The mean nearest-neighbour distance of Zn5Hg3S8 (P3m1) as a function of biaxial strain in the (0001) plane: locating a target value

The aim here is to find the biaxial strain in the (0001) plane at which the mean nearest-neighbour distance of Zn5Hg3S8 (P3m1) comes to 2.375 Å, within 0.001 Å. Each step is a Stillinger-Weber calculation run in LAMMPS 22 Jul 2025. Calculations are available only at 0, +1, +2 and +3 %, so the answer has to be one of these settings.

The first run, at 0 %, gives 2.371 Å. At present the result is too low. We know that stretching a crystal usually moves its atoms apart, and this points towards +2 %. That setting gives 2.379 Å.

A linear estimate based on the last two results gives about +1.0 %. The closest setting available is +1 %, and there the result is 2.375 Å. Since this is within the tolerance of the target value, the search is complete after three runs.